Which of the sheets that contain oxygen has the wanted ionisation energy

The task is to find, among 10 sheets that contain oxygen, one whose ionisation energy is 7.323 eV within 0.100 eV. The ionisation energy comes from r2SCAN+rVV10 calculations in the unnamed plane-wave code, run for one candidate at a time. Earlier calculations already provide the mean nearest-neighbour distance of all candidates:

| candidate | form | mean nearest-neighbour distance (Å) |
|---|---|---|
| ZnMoO4 | 2 layers | 1.8285 |
| MgTiO3 | single layer | 1.9082 |
| ZnSn2O3 | single layer | 2.0993 |
| PbSeO3 | 3 layers | 1.8376 |
| SnO | 4 layers | 2.1131 |
| V2O5 | single layer | 1.6823 |
| MgMn2O8 | 2 layers | 1.6276 |
| Cr2InFeI4O4 | single layer | 2.2595 |
| Tl2O | 4 layers | 2.5232 |
| ZnWO4 | single layer | 1.8427 |

For sheets that contain oxygen, earlier results link a larger mean nearest-neighbour distance to a lower ionisation energy in most cases. This is used to pick the next candidate.

For ZnSn2O3, the first candidate, the result is 5.304 eV. The last result lies below the target. Going to a smaller mean nearest-neighbour distance, the choice is V2O5 with 1.6823 Å, giving 9.175 eV. Linearly, the last two results point to a mean nearest-neighbour distance near 1.8818 Å. The next candidate is MgTiO3, whose mean nearest-neighbour distance of 1.9082 Å is nearest, and it gives 5.399 eV. A straight line through the last two results puts the target at a mean nearest-neighbour distance of about 1.7931 Å. Of the remaining candidates, ZnMoO4 comes closest with 1.8285 Å, and it gives 8.000 eV. Drawing a straight line through the last two results gives a mean nearest-neighbour distance of roughly 1.8492 Å. The closest remaining match is ZnWO4 at 1.8427 Å, with a result of 7.944 eV. After five runs, the search ends without a match. Going by the results so far and the rule that guided the search, the crystal we want should have a mean nearest-neighbour distance between 1.8427 Å and 1.9082 Å, but none of the untried candidates falls in that window. The closest result was that of ZnWO4, at 7.944 eV.